Tuning the in-plane stress of LaNbO4 (C2/c) by biaxial strain in the (010) plane

The aim here is to find the biaxial strain in the (010) plane at which LaNbO4 (C2/c) has an in-plane stress of 1.3 GPa, to within 0.3 GPa. The runs were done with PBEsol in Quantum ESPRESSO. Calculations are available only at the following settings: -1, -0.5, +0.5 and +1 %.

At −0.5 %, the starting point, the result is −1.4 GPa. The value so far is too low. Since more stretching needs more tensile stress, the next setting to try is +0.5 %, which gives 1.3 GPa. That is close enough to the target of 1.3 GPa, and the search ends.